How the biaxial strain in the (010) plane sets the minimum direct gap of AlGa2InP4 (Pm)

Our aim is a minimum direct gap of 0.808 eV for AlGa2InP4 (Pm), within 0.009 eV, by choosing the biaxial strain in the (010) plane. We find the right setting through PBEsol calculations done with Quantum ESPRESSO. We take the crystal structures as relaxed earlier with PBE. We are restricted here to a fixed set of settings, namely 0, +0.5, +1 and +1.5 %.

We begin at 0 %, which gives 0.989 eV. Too high at the first, end-of-range setting. That leaves settings on one side only. The next, +1 %, gives 0.871 eV. Fitting a straight line to the last two points, we expect the target at roughly +1.53 %. The closest available choice, +1.5 %, yields 0.806 eV. That lies close enough to the target of 0.808 eV, and the search is complete after three runs.